# HfPtSi2 (Pmc2_1): setting the volume per atom by biaxial strain in the (010) plane

At what biaxial strain in the (010) plane does the volume per atom of HfPtSi2 (Pmc2_1) reach 16.38 Å³, within 0.03 Å³? Calculations with PBE in VASP answer this. For this search, the available settings are -3.6, -2.4, -1.2 and 0 %. Values in between cannot be calculated.

Run one is at -3.6 %. It yields 15.94 Å³.

Here the result is too low. It is known that stretching a crystal usually gives it more volume. Following this, we try -2.4 %. It yields 16.15 Å³.

A straight line through the last two runs reaches the target near -1.1 %. The closest available setting is -1.2 %. It gives 16.37 Å³.

This is within the tolerance. The search ends.